## CaSi (Cmcm): volume per atom as controlled by biaxial strain in the (001) plane

Using PBE+D3 in CP2K, the biaxial strain in the (001) plane was adjusted from run to run to bring the volume per atom of CaSi (Cmcm) to 23.70 Å³, within 0.04 Å³. The available settings are limited to -0.8, 0, +0.8 and +1.6 %.

The search begins at 0 %, which yields 23.14 Å³.

The current value is too low, and stretching a crystal usually gives it more volume. The search therefore continued with +1.6 %, which produced 23.73 Å³. The value is accepted, being within the tolerance, and the search ends.